Selecting a crystal by its band gap from among crystals that contain tellurium

Calculations with PBEsol in VASP are used to identify which of 11 crystals that contain tellurium has a band gap of 0.8 eV, to within 0.1 eV. They are done one candidate at a time. The candidates and their known mean atomic mass are as follows.

<table>
<tr><th>candidate</th><th>mean atomic mass (u)</th></tr>
<tr><td>MgZn7Te8 (Pm)</td><td>93.9</td></tr>
<tr><td>RhTe (NiAs type)</td><td>115.3</td></tr>
<tr><td>Zn3Cd3Te4SeS (Pm)</td><td>96.2</td></tr>
<tr><td>Pd3PtTe2Se2S4 (P1)</td><td>88.0</td></tr>
<tr><td>InSbTe2 (R-3m)</td><td>122.9</td></tr>
<tr><td>MgCd6Hg5Te6S6 (P31m)</td><td>110.8</td></tr>
<tr><td>Zr4Te3SeS4 (R3m)</td><td>79.6</td></tr>
<tr><td>BeTe (zinc blende)</td><td>68.3</td></tr>
<tr><td>Sc2ZnTe2Se2 (C2)</td><td>81.2</td></tr>
<tr><td>Hg2Pb2TeSe3 (Pm)</td><td>147.5</td></tr>
<tr><td>Cd3Te2Se (C2)</td><td>111.9</td></tr>
</table>

The choice is guided by earlier results for crystals that contain tellurium, which show that those with a higher mean atomic mass mostly have a smaller band gap.

The calculation for Zn3Cd3Te4SeS, the first candidate, yields 0.2 eV. Too low. We move to a lower mean atomic mass and take Sc2ZnTe2Se2, whose mean atomic mass is 81.2 u. The result is 1.2 eV. From the last two results, a linear estimate places the target near a mean atomic mass of 87.2 u. Pd3PtTe2Se2S4, with 88.0 u, is the nearest candidate left and gives 0.8 eV. With this value the target of 0.8 eV is met within the tolerance, and this crystal is taken as the one sought.